## Screening crystals of three elements by formation energy

The question for this part of the work was which of 12 crystals of three elements reaches a formation energy of −2.7176 eV/atom, within 0.1000 eV/atom. We answered it with PBE calculations in Quantum ESPRESSO 7.5, one candidate after another. For each candidate we already had the mean atomic mass, as shown in the following table.

```
candidate  structure  mean atomic mass (u)
CoCuAs4          P-1                 70.36
Ga2FeF9        P-3m1                 30.52
LiMnF3          Pccn                 23.77
W3MoO12         Pmmm                 52.47
FeNi6Pt         Pmm2                 75.39
Cu2PdPt         C2/m                107.15
BaAg4N2     I4_1/amd                 85.26
Hf2GeO6           C2                 58.40
ZrNb2B6         R-3m                 37.99
NbAl2Ni      Heusler                 51.39
Zn2GeO3           C2                 41.90
KGe2Br5       I4/mcm                 72.98
```

For crystals of three elements, previous results indicate that the formation energy tends to be higher where the mean atomic mass is higher, and the choice of the next candidate followed this trend.

For ZrNb2B6, the first candidate, the formation energy turned out to be −0.8259 eV/atom. That was higher than wanted, so the search continued with LiMnF3, which has a lower mean atomic mass at 23.77 u. Its result was −2.6540 eV/atom. The search therefore stopped with this crystal as the one being looked for.